The question for In6SbAs5 (P3m1) is which strain along [0001] under uniaxial stress puts its mean nearest-neighbour distance at 2.630 Å, allowing 0.001 Å either way. We find out with PET-MAD-S 1.6+D3(BJ) calculations in UPET. Calculations were possible only at -3, -2, -1 and 0 %.

Our first run is at -2 %, and it comes out at 2.622 Å. The value so far is too low. Since stretching a crystal usually moves its atoms apart, the next setting should lie on the side that corrects this, so we try 0 %, which gives 2.640 Å. A straight line through the last two runs reaches the target at about -1.1 %. The nearest available setting is -1 %, which gives 2.630 Å. The result is within the tolerance, so the search is complete after three runs in total.

To keep track of them, the runs are listed here in the same order in which they were done.

| strain (%) | mean nearest-neighbour distance (Å) |
|---|---|
| -2 | 2.622 |
| 0 | 2.640 |
| -1 | 2.630 |